To find a crystal with an elastic constant C13 of 94 GPa within 5 GPa among 14 crystals that contain aluminium, candidates are calculated one after another with PET-OMat-S in UPET 0.3.1. Values of the formation energy, known from earlier calculations, are given for each candidate in the table below.

```
candidate            formation energy (eV/atom)
Al3CoIr4 (P3m1)                         −0.4090
Li2AlPTe (P4/mmm)                       −0.5198
AlGaAsP3 (P3m1)                         −0.1555
TiCrAlC (P-3m1)                         −0.4577
Sc3Al2InN6 (P31m)                       −1.2982
Al6CoAg4Pt (P4/mmm)                     −0.2661
AlGa5Sb6 (P31m)                         −0.1379
RbAlCuN2 (P-4m2)                        −0.1718
Al2RhRu (P4/mmm)                        −0.9005
ZrHfAl2Au2 (P-62m)                      −0.6130
Al6CoAu (P-6m2)                         −0.1716
ScAl2GaN4 (P-42m)                       −1.1891
AlGeP (P3m1)                            −0.3629
TiAl2Co (R3m)                           −0.1386
```

Earlier results for crystals that contain aluminium show that those with a higher formation energy mostly have a lower elastic constant C13, and this guides the choice of candidates. Calculation starts with Al2RhRu, whose elastic constant C13 comes out at 127 GPa. The value is too high, which points to a higher formation energy. The next candidate, ZrHfAl2Au2 at −0.6130 eV/atom, gives 111 GPa. A linear estimate from the last two results places the target near a formation energy of −0.3075 eV/atom. The closest remaining candidate is Al6CoAg4Pt (−0.2661 eV/atom), which yields 94 GPa. This crystal meets the target of 94 GPa, so the search ends after three runs.